The strain along [001] under uniaxial stress at which the volume per atom of ZnS (zinc blende) comes to 20.08 Å³, within 0.01 Å³, is sought. Calculations were performed with PBE in GPAW 26.7.0. No settings other than -1.6, -0.8, 0, +0.8 and +1.6 % were considered in the calculations.

First, a run at 0 % is performed, giving 20.13 Å³. The next run used -1.6 %, which gave 20.04 Å³. This setting was chosen on the side indicated by physics, since stretching a crystal usually gives it more volume and the preceding value was too high. By a linear estimate from the last two runs, the target lies at about -0.89 %. The run is made at the nearest available setting, -0.8 %, and gives 20.08 Å³. The deviation from the target is within the tolerance. The search was therefore closed.

In the table below, the runs described above are given in chronological order.

```
strain (%),volume per atom (Å³)
0,20.13
-1.6,20.04
-0.8,20.08
```